Using UPET and PET-OMAD-S, we look for the biaxial strain in the (100) plane at which the calculated strain normal to the plane of Pt2Bi (P4/nmm) equals 0.9 %, allowing a deviation of 0.2 %. The calculations in this exercise can only be run at the following settings: -1, -0.5, +0.5 and +1 %.

At +1 %, where we start, the calculation gives −2.1 %.

Since the value is too low and a crystal that is stretched in a plane usually gets thinner across it, there is no need to test settings on the other side. The next run, at −0.5 %, produces 1.0 %. This lies within the tolerance of the target, so the search ends here.